We search 16 crystals that contain nitrogen for one with a density of 3.38 g/cm³, within 0.30 g/cm³. One candidate at a time is calculated with PBEsol in Quantum ESPRESSO.

The following table shows each candidate with its known mean atomic mass.

```
candidate            mean atomic mass (u)
NbMoN2 (P-6m2)                      54.22
ZrRu2N3 (Immm)                      55.90
Ca4LiB3N6 (Im-3m)                   20.27
In3BP2N2 (P-4m2)                    55.65
In4PN3 (P-43m)                      66.53
Ca2VN3 (C2/c)                       28.85
Zr4C3N (R-3m)                       51.87
Ti2N (R-3m)                         36.58
Sc2AlGa3P5N (P31m)                  41.24
Hf2Nb2CrN5 (I4/mmm)                 66.48
Sn3N4 (P31c)                        58.88
Nb2WCN2 (P-6m2)                     68.28
Sc3AlInN5 (Cm)                      34.67
Al3Ga3As2PN3 (P31m)                 42.75
TiWN (Pmn2_1)                       81.90
YAlGaN3 (I4mm)                      37.94
```

The choice is guided by earlier results for crystals that contain nitrogen. In these, the crystals with a higher mean atomic mass mostly also have a higher density.

1. First, YAlGaN3 is calculated. The result is a density of 5.66 g/cm³.
2. This is too high, so the next candidate should have a lower mean atomic mass. We take Ca4LiB3N6, whose mean atomic mass is 20.27 u. It gives 2.70 g/cm³.
3. From the last two results, a straight line points to a mean atomic mass near 24.33 u. Ca2VN3 is nearest among those left, with 28.85 u, and gives 3.50 g/cm³.

This result is within the tolerance, so this is the crystal being sought.